We want the share of Cu replaced by Ag that brings the lattice parameter c of CuRu (R-3m) to 13.922 Å. A deviation of up to 0.060 Å is accepted. The runs use PBE, in CP2K. Only a fixed set of settings is allowed: 0, 25, 50, 75 and 100 %.

Run one, at 100 %, returns 14.329 Å.

The first setting was the outermost one available. Its value was too high. So the remaining choices all lie on one side. We try 75 % next and obtain 14.066 Å.

A straight line through the last two runs reaches the target at about 61 %. The nearest setting available is 50 %. It gives 13.768 Å.

The target of 13.922 Å lies between the results for 50 % and 75 %. These are neighbouring settings. Neither result is within the tolerance. The closest is 75 %, at 14.066 Å. A straight line between the two reaches the target at about 63 %.